Search over biaxial strain in the (001) plane for the density of Ga5InN6 (Cm)

Which biaxial strain in the (001) plane brings the density of Ga5InN6 (Cm) to 6.28 g/cm³, within 0.01 g/cm³? PBEsol calculations in VASP 6.6.1 are made at several settings to find out. The available settings are limited to -1, -0.5, 0, +0.5 and +1 %.

The first run, at 0 %, gives 6.31 g/cm³. So far the value was too high. The next setting, +0.5 %, lies on the side indicated by the fact that stretching a crystal usually lowers its density. Its result was 6.28 g/cm³. This is within the tolerance. The search ends after two runs.